The change in volume per atom of ZrTiSi2 (Pmmm) as a function of pressure: locating a target value

Using r2SCAN in VASP 6.6.1, we search for the pressure at which the change in volume per atom of ZrTiSi2 (Pmmm) equals -8.1 %, give or take 0.4 %. Calculations are available only at 4, 8, 12 and 16 GPa, so the answer has to be one of these settings.

The search opens with a run at 4 GPa, which gives -3.1 %.

Starting from the end of the range gave a value that was too high. That leaves settings on one side only. With 12 GPa the result is -8.1 %.

This is within the tolerance, so the search ends here.